At which thickness of a film with (11-20) faces does the density of states near the Fermi level of V2Ru3Ge2 (R3m) reach 0.61 states/eV per atom, within 0.01 states/eV per atom? Calculations with PBEsol in the unnamed plane-wave code answer this. Runs can only be done at 4.1, 6.2, 8.3 and 10.4 Å. Nothing in between is available.

We start at 6.2 Å and obtain 0.84 states/eV per atom.

Too high so far, and one run alone gives no direction. At 10.4 Å, the second run yields 0.61 states/eV per atom. This lies within the tolerance, and the search ends.